## Which of the crystals that contain gallium has the wanted band gap

Which of 14 crystals that contain gallium has a band gap of 2.2 eV, within 0.2 eV? The band gap is calculated for one candidate at a time with HSE06 in VASP. All calculations start from structures that had been relaxed with r2SCAN.

The table below gives the known mean atomic mass of every candidate.

\begin{tabular}{lr}
\hline
candidate & mean atomic mass (u) \\
\hline
Al2GaAs2P (Cm) & 50.8 \\
GaInH6N2F6 (Cm) & 20.8 \\
Ga2Pd (antifluorite) & 82.0 \\
AlGa2N3 (Immm) & 34.7 \\
AlGaIn4N6 (Cm) & 53.3 \\
GaBi (zinc blende) & 139.4 \\
ScAl2GaO6 (P-3m1) & 26.5 \\
Al7Ga2InSb6As4 (Pm) & 73.7 \\
Al3Ga2Sb5 (I-4m2) & 82.9 \\
Ga2BAs2P (Imm2) & 55.2 \\
Ga2Cu (P4/mmm) & 67.7 \\
AlGa3B2N6 (Cm) & 28.5 \\
Ga4In3AgS8 (P4/m) & 61.7 \\
Sc3Ga2InN6 (C2) & 39.4 \\
\hline
\end{tabular}

Among crystals that contain gallium, those with a higher mean atomic mass mostly have a smaller band gap. The search uses this as a guide.

Starting with Ga4In3AgS8 gives 0.4 eV. The value falls short. Moving to a lower mean atomic mass, the next candidate is AlGa2N3 (34.7 u). It gives 2.7 eV. A linear estimate from the last two results gives a mean atomic mass of about 40.6 u. The closest remaining candidate is Sc3Ga2InN6, at 39.4 u. The result is 2.8 eV. The result for Sc3Ga2InN6 moved away from the target, against the rule of thumb. The mean atomic mass is not all that counts. Since the value is too high, the search moves to a higher mean atomic mass. For Al2GaAs2P, with 50.8 u, 2.1 eV is obtained. The crystal meets the target. No further candidates are needed.